The question is simple: for which biaxial strain in the (001) plane does the mean nearest-neighbour distance of Al2AsP (P-4m2) come to 2.4284 Å, within a margin of 0.0020 Å? Calculations with PBE in Quantum ESPRESSO supply the answer. The calculations can only be run at a fixed set of settings, however: -2.4, -1.2, 0, +1.2 and +2.4 %.

Starting at 0 %, we obtain 2.4180 Å.

At this point the value is too low. It is well established that stretching a crystal usually moves its atoms apart, so +1.2 % is the sensible next step. It gives 2.4284 Å.

Close enough to the target of 2.4284 Å, that result ends the search.